At what share of Ba replaced by Pb does BaZnO2 (P3_121) have a volume per atom of 17.62 Å³, within 0.06 Å³? Calculations with MACE-MPA-0 in MACE 0.3.16 answer this. Calculations are available only at the following settings: 0, 33.3, 66.7 and 100 %.

At 66.7 %, the starting point, the result is 16.73 Å³. Too low, and with only one point the trend is unknown. A run at 100 % gives 16.37 Å³. The direction was wrong. At 33.3 %, on the other side, the result is 17.17 Å³. The last step went the right way but not far enough, so the next run goes further, to 0 %. It gives 17.64 Å³. The search is complete after four runs, since the result lies within the tolerance.